**Searching films with (110) faces for a target electron affinity**

Among 11 films with (110) faces, we searched for one with an electron affinity of 4.1 eV, within 0.1 eV, calculating the electron affinity with r2SCAN in VASP for one candidate at a time. The geometries were taken from an earlier relaxation with PBE. Earlier calculations had provided the band gap for every candidate, as summarised in the following table.

\begin{tabular}{lrrr}
\hline
candidate & crystal structure & film & band gap (eV) \\
\hline
BaSe(110) & rock salt & 14.1 Å & 2.08 \\
Ge6Sb2N4O3(110) & – & 9 Å, Sb at the surface & 0.52 \\
Sc3In2N5(110) & I4/mmm & 9.2 Å & 1.00 \\
CaO(110) & rock salt & 13.7 Å & 2.69 \\
GaSb(110) & – & 9 Å, Sb at the surface & 0.71 \\
AlSb(110) & zinc blende & 6.6 Å & 0.21 \\
Ge(110) & diamond & 10.2 Å, H-capped & 0.87 \\
Ba2AgSb(110) & Heusler & 14.8 Å & 0.45 \\
KBH4(110) & F-43m & 7.1 Å & 5.82 \\
YSc2In2N5(110) & C2/m & 9.4 Å & 0.93 \\
CaHF(110) & half-Heusler & 11.6 Å & 4.57 \\
\hline
\end{tabular}

Earlier results for films with (110) faces showed that those with a larger band gap mostly had a smaller electron affinity. This trend guided the choice of candidates. The first candidate was CaO(110), with a calculated electron affinity of 1.1 eV. To raise the result, we selected AlSb(110), whose band gap of 0.21 eV was smaller, and obtained 4.9 eV. The last two results, joined by a straight line, pointed to a band gap of about 0.73 eV. Among those left, GaSb(110) was closest at 0.71 eV, and it gave 4.0 eV. This value fell within the tolerance, so the crystal was accepted and the search was concluded.